This section describes a search among 13 films that contain bismuth for a surface energy of 0.218 J/m² (tolerance 0.020 J/m²). Candidates were calculated sequentially with SevenNet-l3i5 in SevenNet.

For reference, the values of mean nearest-neighbour distance obtained in earlier calculations are summarised below for all candidates.

| candidate | crystal structure | film | mean nearest-neighbour distance (Å) |
|---|---|---|---|
| Bi2SeO2(101) | I4/mmm | 3.7 Å | 2.3186 |
| Bi2TeO2(101) | I4/mmm | 11.4 Å | 2.4557 |
| GaCu2Bi(11-20) | P-6m2 | 4.1 Å | 2.4079 |
| K2BiSbTe4(010) | C2/m | 4.5 Å | 3.0201 |
| PdBi2(010) | C2/m | 8.5 Å | 2.7817 |
| Bi4PClO4(010) | C2/m | 5.8 Å | 2.3323 |
| NaBiO2(001) | C2/c | 9.6 Å | 2.1972 |
| CuBi2(101) | I4/mcm | 6.6 Å | 2.7462 |
| NiBi(11-20) | NiAs type | 8.2 Å | 2.6303 |
| GaBiTeO6(11-20) | P312 | 5.2 Å | 1.9190 |
| GaInBi2(001) | P4_2/nmc | 14.8 Å | 3.0010 |
| Ba2Bi2Se3O2(010) | C2/m | 8.3 Å | 2.4165 |
| In5BiSb4(11-20) | R3m | 9.3 Å | 2.8734 |

Earlier results for films that contain bismuth show that those with a larger mean nearest-neighbour distance mostly have a lower surface energy, and this trend was used to guide the choice of candidates. Starting with NiBi(11-20), the calculated surface energy is 0.707 J/m². The value lies above the target. The next candidate, K2BiSbTe4(010), has a larger mean nearest-neighbour distance of 3.0201 Å and yields 0.112 J/m². A linear estimate from the two most recent results places the target near a mean nearest-neighbour distance of 2.9507 Å. The nearest remaining candidate is GaInBi2(001), with 3.0010 Å, which yields 0.119 J/m². The result is under the target, so we moved to In5BiSb4(11-20), a crystal with a smaller mean nearest-neighbour distance (2.8734 Å). Its value is 0.259 J/m². Although the rule guiding the search, combined with the results of four runs, indicates that the desired crystal should have a mean nearest-neighbour distance of between 2.8734 Å and 3.0010 Å, none of the candidates still to be tried lies in that range, and the search therefore ends here. The value closest to the target of 0.218 J/m² was 0.259 J/m², for In5BiSb4(11-20).